Which of 11 carbon-doped crystals gives a substitution energy of 2.3 eV? We accept results within 0.1 eV. Calculations use PBEsol in Quantum ESPRESSO 7.5, one candidate at a time. For each candidate, the change in volume per atom is known from earlier calculations. The table lists these values.

| candidate | crystal structure | defect | change in volume (%) |
|---|---|---|---|
| Zr3N2 | R-3c | C-doped, cell of 30 atoms | 0.54 |
| GaIn3N4 | P3m1 | C-doped, cell of 32 atoms | 0.40 |
| Sc3InN4 | R-3m | C-doped, cell of 32 atoms | 0.68 |
| Ti2TaWN4 | P3m1 | C-doped, cell of 32 atoms | 0.36 |
| ZrHfN2 | Pmma | C-doped, cell of 32 atoms | 0.49 |
| Ba3NaN | P6_3/mmc | C-doped, cell of 30 atoms | 0.77 |
| Hf2TiN3 | Immm | C-doped, cell of 30 atoms | 0.51 |
| YSc2InN4 | Pmmm | C-doped, cell of 32 atoms | 0.59 |
| WMo3N4 | Fmm2 | C-doped, cell of 24 atoms | 0.18 |
| Li3Zr2Ir3B | R3m | C-doped, cell of 36 atoms | -0.51 |
| Si2GeN4 | Cc | C-doped, cell of 28 atoms | 1.17 |

In earlier results for carbon-doped crystals, candidates whose change in volume per atom is larger mostly have a substitution energy that is higher. We rely on this when choosing.

For C-doped ZrHfN2, the first candidate, we get 2.1 eV. Since the value is too low, we look for a larger change in volume per atom. C-doped Zr3N2 has 0.54 %. It gives 2.3 eV. This crystal meets the target of 2.3 eV within the tolerance. We stop here, after two runs.